Search among crystals of space group P4mm for a crystal with a given net spin moment per atom

Calculations with SCAN in VASP 6.6.1 were run on one candidate at a time to find which of 9 crystals of space group P4mm had a net spin moment per atom of 0.24 μB, within 0.06 μB. All structures used here had been relaxed beforehand with PBEsol.

For each candidate, density of states near the Fermi level was available from earlier calculations and is shown here.

| candidate | DOS within 0.2 eV of the Fermi level (states/eV per atom) |
|---|---|
| BaYCrCuO5 | 0.23 |
| VCdO3 | 0.21 |
| Co3Pd3Sb2 | 0.59 |
| AlCoCu2 | 0.46 |
| Mn3Co3Sn2 | 0.79 |
| MnFeCo3Pd3 | 0.60 |
| MnFeCo3Pt3 | 0.74 |
| CoNiCu2 | 0.69 |
| MnFeCo3Ni3 | 0.65 |

The choice was guided by earlier results for crystals of space group P4mm: in most of them, a higher density of states near the Fermi level came with a larger net spin moment per atom. The search began with BaYCrCuO5, whose net spin moment per atom came out as 0.32 μB. The value was too high. The search moved to a lower density of states near the Fermi level with VCdO3 (0.21 states/eV per atom), which gave 0.18 μB. With a result within the tolerance around the target of 0.24 μB, this crystal was taken as the match after two runs.